Candidates among crystals of three elements for a set effective electron mass

Among 14 crystals of three elements, we look for one with an effective electron mass of 2.10 mₑ ± 0.06 mₑ. Candidates are calculated one by one with PBEsol in SIESTA 5.4.2. Each candidate's minimum direct gap is already available from earlier calculations, as shown here.

| candidate | structure | minimum direct gap (eV) |
|---|---|---|
| SrLiAs | P-6m2 | 0.886 |
| ScAlO3 | R-3c | 3.953 |
| LiAlO2 | R-3m | 6.279 |
| ScNbS4 | I-4 | 1.984 |
| NaHO | Cmcm | 2.945 |
| TiSiO4 | Cmmm | 1.009 |
| Ga5As4P | R3m | 0.586 |
| LiYO2 | I4_1/amd | 4.447 |
| InBN2 | R3m | 0.864 |
| ZnHgS2 | P6_3mc | 0.557 |
| Al5As3P2 | R3m | 2.177 |
| Al6PN5 | Cm | 0.635 |
| Al2SbAs | P3m1 | 0.376 |
| Cd4HgS5 | R3m | 0.725 |

Earlier results for crystals of three elements show that those with a larger minimum direct gap mostly have a larger effective electron mass. This guides the choice.

The search starts with ScNbS4, which yields 1.56 mₑ. The last result is below the target, so ScAlO3 follows, whose minimum direct gap of 3.953 eV is larger. It yields 2.10 mₑ. The result meets the target, so this crystal ends the search.